Calculations with PBEsol in VASP 6.6.1 are used to find the biaxial strain in the (0001) plane for which ZnCu (R-3m) attains a density of 8.365 g/cm³, to within 0.010 g/cm³. The settings considered here are restricted to 0, +0.75, +1.5 and +2.25 %.

Starting at +0.75 %, the calculation gives 8.533 g/cm³. It is known that stretching a crystal usually lowers its density. With the current value too high, the calculation was therefore repeated at +1.5 %, which yielded 8.447 g/cm³. From a straight line through the two most recent results, the target is expected at about +2.22 %. The run is made at +2.25 %, the nearest available setting, and gives 8.363 g/cm³. The target is thus reached within the tolerance, and the search was completed after three runs.